### On the biaxial strain in the (0001) plane required for a given mean nearest-neighbour distance of TiAs (NiAs type)

At what biaxial strain in the (0001) plane does the mean nearest-neighbour distance of TiAs (NiAs type) reach 2.638 Å, to within 0.001 Å? This question is addressed here by calculations with PBE in SIESTA 5.4.2. The set of settings at which calculations were possible is limited to -0.8, 0, +0.8 and +1.6 %.

At 0 %, the initial run yields 2.623 Å. The value obtained so far is too low. Since stretching a crystal usually moves its atoms apart, the next run uses +0.8 %, which gives 2.630 Å. Drawing a straight line through the two most recent results suggests about +1.71 %. The run is therefore made at +1.6 %, the nearest available setting, and yields 2.638 Å. The result is therefore within the tolerance, and the search concludes.

A summary of all runs, in the sequence in which they were made, is provided below.

| strain (%) | mean nearest-neighbour distance (Å) |
|---|---|
| 0 | 2.623 |
| 0.8 | 2.630 |
| 1.6 | 2.638 |